Using CHGNet 0.3.0+D3(BJ) in the chgnet package, we go through 12 crystals of three elements one at a time, looking for a maximum zone-centre phonon frequency without LO shift of 405.98 cm⁻¹ within 10.00 cm⁻¹. Here is the volume per atom for each candidate, taken from earlier calculations.

| candidate | structure | volume per atom (Å³) |
|---|---|---|
| WMoSe4 | P-6m2 | 19.899 |
| MgAgP | Pnma | 16.905 |
| W3MoS8 | P-6m2 | 17.692 |
| Sc2AlN3 | P-3m1 | 10.149 |
| Sr2NCl | R-3m | 22.550 |
| AlInAs2 | R3m | 25.099 |
| MoSeS | P-6m2 | 18.500 |
| KNiF3 | cubic perovskite | 13.066 |
| Cd2SnO4 | Pbam | 12.964 |
| PaBr3O | C2/m | 29.177 |
| AlInP2 | R3m | 22.293 |
| Sc2AlN3 | Immm | 10.160 |

Earlier results give a guide for crystals of three elements: when the volume per atom is larger, the maximum zone-centre phonon frequency without LO shift is mostly lower.

First up is Cd2SnO4, with a maximum zone-centre phonon frequency without LO shift of 545.14 cm⁻¹. Since the result is above the target, we pick MoSeS, with a larger volume per atom of 18.500 Å³. Result: 402.78 cm⁻¹. This crystal meets the target, and we stop after two runs.